This section finds, by PET-MAD-S 1.6 calculations in UPET, the thickness of a film with (10-10) faces at which the mean nearest-neighbour distance of Ta2WN3 (P-62m) comes within 0.003 Å of 2.029 Å. Calculations are available only at 4.5, 8.9, 13.4 and 17.9 Å.

Starting at 4.5 Å, the value obtained is 1.975 Å.

The value from the first run, taken at the outermost setting, was too low. This left one side of the range open, and 13.4 Å was tried next, with the result 2.021 Å.

The value moved toward the target without reaching it, so the setting is taken further, to 17.9 Å. Result: 2.029 Å.

At 17.9 Å, with 2.029 Å, the target of 2.029 Å is met after three runs.